The question is at which strain along a shortest lattice vector under uniaxial stress the maximum zone-centre phonon frequency without LO shift of MoS2 (single layer) reaches 475.9 cm⁻¹, within 0.5 cm⁻¹. Calculations with PBEsol in CP2K answer it. Runs are available only at -1.5, 0, +1.5 and +3 %.

The first setting is -1.5 %. It gives 477.3 cm⁻¹. The starting setting was the most extreme one available. Its value exceeded the target. Settings on the far side do not exist, so the search moved the other way. With +1.5 %, the value is 472.1 cm⁻¹. A straight line through the last two runs reaches the target at about -0.7 %. The nearest available setting is 0 %. It gives 474.8 cm⁻¹. The result for -1.5 % lies on one side of 475.9 cm⁻¹, and the result for 0 % lies on the other. No setting lies between -1.5 % and 0 %. Neither result is close enough. The nearer result belongs to 0 % and is 474.8 cm⁻¹. A linear estimate for the target setting is about -0.7 %.